Screening crystals of space group Cm that contain nitrogen for a target band gap

Among 8 crystals of space group Cm that contain nitrogen, we look for one with a band gap within 0.03 eV of 0.53 eV. Calculations with PBEsol+D3 in SIESTA 5.4.2 are run for one candidate at a time. We begin from earlier calculations, which give the following mean nearest-neighbour distance for the candidates.

```
candidate	mean nearest-neighbour distance (Å)
Al2PN	2.0313
Ga2PN	2.0746
Al6PN5	1.9227
Ga6PN5	1.9798
AlGa2In3N6	1.9681
In6PN5	2.1883
Al2GaIn3N6	1.9582
In2PN	2.2790
```

Among crystals of space group Cm that contain nitrogen, a larger mean nearest-neighbour distance mostly goes with a smaller band gap, according to earlier results. We use this to choose the next candidate.

First, Al6PN5 is calculated. The result is 0.67 eV.

The value exceeds the target, which points to a crystal with a larger mean nearest-neighbour distance. Ga6PN5 has 1.9798 Å, and its calculation gives 0.00 eV.

A straight line through the last two results puts the target at a mean nearest-neighbour distance of about 1.9346 Å. Among the remaining candidates, Al2GaIn3N6 comes nearest, with 1.9582 Å, and gives 0.74 eV.

A linear estimate based on the last two results points to a mean nearest-neighbour distance of about 1.9643 Å. We take AlGa2In3N6, whose mean nearest-neighbour distance of 1.9681 Å is closest among those left, and get 0.51 eV.

Since this result lies within the tolerance, this crystal is the one sought.